A value of the pressure is looked for at which the change in volume per atom of CuPt (R-3m) lies within 0.200 % of -7.018 %. The calculations are done in the unnamed plane-wave code with PBEsol. Runs are restricted to a fixed set of settings, namely 5, 10, 15 and 20 GPa.

The search is started at 10 GPa, where -3.872 % is obtained. The result is too high, but with only one run it is not known which way the setting should be changed. A second run is therefore made at 15 GPa, and -5.509 % is obtained. A straight line through the last two runs reaches the target at about 19.6 GPa. The nearest setting available is 20 GPa, where -6.996 % is obtained. The difference from the target, -7.018 %, is now within the tolerance, so the search can be ended.